Which of the crystals of three elements reaches the wanted band gap

Out of 11 crystals of three elements, one with a band gap of 2.19 eV is sought, within 0.10 eV. Each candidate is calculated in turn with mBJ in VASP. The structures come from an earlier relaxation with r2SCAN. The mean atomic mass is already known for every candidate:

| candidate | structure | mean atomic mass (u) |
|---|---|---|
| Ag3AsS3 | C2/c | 70.7 |
| KGeI3 | R3m | 98.5 |
| ZrGeO3 | P4mm | 42.4 |
| Ca3WO6 | Fm-3m | 40.0 |
| LiAlTe2 | I-42d | 72.3 |
| Li2TiO3 | C2/c | 18.3 |
| TiSi3O8 | Pmmm | 21.7 |
| LiAlS2 | I-42d | 24.5 |
| GeSb2Se4 | I-4m2 | 90.3 |
| LaLuO3 | P3m1 | 72.4 |
| Cd8Te5Se3 | Pm | 110.9 |

In crystals of three elements, as earlier results show, the band gap mostly falls as the mean atomic mass rises: a higher mean atomic mass goes with a smaller band gap. This guides the search. First comes Li2TiO3, with a band gap of 3.62 eV. Too high. The search moves to a higher mean atomic mass and takes ZrGeO3 (42.4 u). Its result is 2.19 eV. This crystal is the one that was looked for, and the search ends after two runs.